At which number of layers the ionisation energy of MgCl2 (CdI2 type) reaches 8.34 eV, within 0.01 eV, is determined below by a series of LDA calculations in GPAW. The calculations used structures previously relaxed with rev-vdW-DF2. The available runs are restricted to the settings 1, 2, 3 and 4 layers.

The search starts at 1 layer, where the result is 8.42 eV. Because the initial run was made at the extreme setting and its value was too high, the search could continue in one direction only. At 2 layers the value is 8.33 eV. This meets the target within the tolerance, and the search is concluded.